To find out at which biaxial strain in the (0001) plane the volume per atom of Hf2Se3S (P3m1) equals 22.336 Å³ to within 0.030 Å³, a series of LDA calculations was run in GPAW. Only the settings -1.5, -1, -0.5 and 0 % were available for the runs.

At 0 %, the first calculation gives 22.585 Å³. Physics gives a clear hint here: stretching a crystal usually gives it more volume. With the value too high, the next setting to try was -1 %, and it produced 22.236 Å³. A straight line through the last two runs reaches the target at about -0.71 %, so the next run was made at the nearest available setting, -0.5 %, which gives 22.410 Å³. Neither -1 % nor -0.5 % meets the tolerance, although the target of 22.336 Å³ lies between their results and the two settings are neighbours. The closest result is 22.410 Å³, from -0.5 %. Drawing a straight line between both results gives about -0.71 % for the target.